Search among crystals of space group P2_1/c for a set mean nearest-neighbour distance

The task is to find a mean nearest-neighbour distance of 1.63 Å, within 0.02 Å, among 11 crystals of space group P2_1/c. Candidates are calculated one at a time using SevenNet-0+D3(BJ) in SevenNet.

The mean atomic masses of the candidates, known in advance, are:

| candidate | mean atomic mass (u) |
|---|---|
| YNbO4 | 41.0 |
| ZnP2 | 42.4 |
| H4C5 | 7.1 |
| SrLa2ZrO6 | 55.3 |
| CaLa2ZrO6 | 50.5 |
| ScAl2BiO6 | 40.4 |
| TaNO | 70.3 |
| Sc2ZnSiO6 | 27.9 |
| As2S3 | 49.2 |
| SiGeO4 | 27.5 |
| MgNb2O6 | 34.0 |

The choice is guided by earlier results for crystals of space group P2_1/c: where the mean atomic mass is higher, the mean nearest-neighbour distance is mostly larger as well.

The first candidate is SrLa2ZrO6, and its mean nearest-neighbour distance comes out as 2.19 Å.

The result exceeds the target. We move to a lower mean atomic mass and take Sc2ZnSiO6 (27.9 u), which yields 1.87 Å.

A straight line through the last two results puts the target at a mean atomic mass of about 7.3 u. Of the remaining candidates, H4C5 comes nearest (7.1 u), and it gives 1.13 Å.

A linear estimate from the last two results gives a mean atomic mass of about 21.2 u. The closest remaining candidate is SiGeO4, at 27.5 u, which yields 1.79 Å.

The search ends without a match. From the results so far and the rule that guided the search, the wanted crystal should have a mean atomic mass between 7.1 u and 27.5 u, but none of the untried candidates lies in that range. The closest result was that of SiGeO4, at 1.79 Å.